The task is to find the pressure at which Al3In2P4N (R3m) has a mean nearest-neighbour distance of 2.264 Å, to within 0.002 Å. The answer is sought through PBEsol calculations in VASP. Only the settings 0, 2, 4 and 6 GPa may be used for the runs.

The initial run is made at 0 GPa and gives 2.280 Å. The search has so far produced a value that is too high. Because pressure usually brings the atoms closer together, it proceeds to 2 GPa, where the result is 2.265 Å. The result meets the target within the tolerance, and the search stops here, after two runs.